I sought, among 10 crystals that contain fluorine, a crystal with an effective electron mass of 0.239 mₑ within 0.020 mₑ. The effective electron mass was computed with PBE in VASP, one candidate at a time. Before these calculations, I relaxed the structures with a different method, PBEsol.

I begin with the minimum direct gap of the candidates, known from earlier calculations and given in the table below.

\begin{tabular}{lr}
\hline
candidate & minimum direct gap (eV) \\
\hline
Pb2OF5 (C2/m) & 1.6 \\
Ge2OF5 (C2/m) & 3.8 \\
BaF2 (Pnma) & 7.1 \\
PbF2 (Pnma) & 4.6 \\
SrZnPF (P4/nmm) & 0.9 \\
YOF (R-3m) & 5.1 \\
KAlAgF5 (Pmmm) & 3.3 \\
K2Na3F5 (I4/mmm) & 5.9 \\
BeF2 (P3\_121) & 8.6 \\
SrZnNF (P4/nmm) & 1.4 \\
\hline
\end{tabular}

Among crystals that contain fluorine, a larger minimum direct gap has mostly gone together with a larger effective electron mass in earlier results, and I let this guide my choice.

For YOF, the first candidate, I obtain 1.335 mₑ.

As the value is too high, I went on to SrZnPF, whose minimum direct gap of 0.9 eV is smaller. The calculation gives 0.252 mₑ.

The search is over: this is the crystal that meets the target of 0.239 mₑ.